Which of 9 crystals of 5 elements has a band gap of 0.9 eV, within 0.1 eV? We calculate the band gap for one candidate at a time with LDA in CP2K 2026.2. The mean atomic mass is already known for each candidate and is listed below.

| candidate | structure | mean atomic mass (u) |
|---|---|---|
| Si2GeSn2CN8 | Pm | 35.0 |
| AlGa2InAs2P2 | Pm | 61.6 |
| AlGaIn2AsP3 | Amm2 | 61.8 |
| Sc4SbAs3Te4Se8 | R3m | 83.4 |
| AlGaIn2AsP3 | Cm | 61.8 |
| Y6AlGaCd2S14 | P3 | 54.3 |
| Sc2SbAsTe2Se4 | Pm | 85.8 |
| GaGeSnSb3Te8 | Pm | 117.7 |
| AlIn3SbAsP2 | Cm | 78.8 |

The choice is guided by earlier results for crystals of 5 elements: those whose mean atomic mass is higher mostly have a band gap that is smaller.

1. The search opens with AlIn3SbAsP2, and its band gap is 0.2 eV.
2. The last result is too low, which points to a crystal with a lower mean atomic mass. For Y6AlGaCd2S14, with 54.3 u, we get 2.0 eV.
3. The last result is too high, which points to a crystal with a higher mean atomic mass. For AlGaIn2AsP3 (Cm), with 61.8 u, we get 0.9 eV.

It therefore matches the target of 0.9 eV, and the search is complete.